Here the question is at which strain along [100] under uniaxial stress the transverse strain of Al3GaIn2N6 (Cm) comes to 0.639 % (within 0.070 %). Calculations with PBEsol in VASP provide the answer. Runs are available at -2.4, -1.2, +1.2 and +2.4 % and at no other settings.

Beginning at +2.4 %, we find -0.655 %. The value so far is too low. Since a crystal that is stretched in one direction usually shrinks across it, the next run moved to -1.2 %, which gave 0.332 %. The linear estimate based on the last two runs is about -2.3 %. Running at -2.4 %, the nearest setting on offer, gives 0.670 %. The result falls within the tolerance, so this setting is the one we keep.

The table below lists all of the runs described above, in the order in which they were carried out.

| strain (%) | transverse strain (%) |
|---|---|
| 2.4 | -0.655 |
| -1.2 | 0.332 |
| -2.4 | 0.670 |